## Selection by band gap from crystals of space group I4/m that contain oxygen

Candidates are taken from 8 crystals of space group I4/m that contain oxygen and calculated one by one with SIESTA at the PW91 level, until one has a band gap within 0.1 eV of 3.7 eV.

Earlier calculations give the following volume per atom for each candidate.

```
candidate  volume per atom (Å³)
Sr2HfNbO6                  13.7
Ti4O5                      10.2
Sr2HfSnO6                  14.0
Sr2HfPbO6                  14.7
Sr2HfTiO6                  13.1
Sr2ZrTiO6                  13.2
Sr2ZrHfO6                  14.1
Sr2ScVO6                   12.5
```

In earlier results for crystals of space group I4/m that contain oxygen, volume per atom and band gap mostly rise together: a larger volume per atom means a larger band gap. This informs which candidate is tried.

1. Candidate 1: Sr2ZrTiO6, result 2.6 eV.
2. Too low. Next candidate with a larger volume per atom: Sr2ZrHfO6 (14.1 Å³), result 3.7 eV.

This is the crystal being searched for, and the search ends.